We want to know at what biaxial strain in the (001) plane the band gap of Sr3Ti2O7 (I4/mmm) comes to 1.96 eV, give or take 0.01 eV. To find out, we run AM05 in SIESTA 5.4.2. All structures used here were first relaxed with PBE. The available settings are -2, -1, 0, +1 and +2 %. Nothing in between can be computed.

At 0 %, our first calculation gives 1.82 eV. We are below the target and do not yet know which way to go, so we also run at -1 %. That gives 1.89 eV.

Fitting a straight line to the last two points gives about -2.0 %. The closest setting we can use is -2 %, with a result of 1.96 eV. That falls within the tolerance, so the search is finished.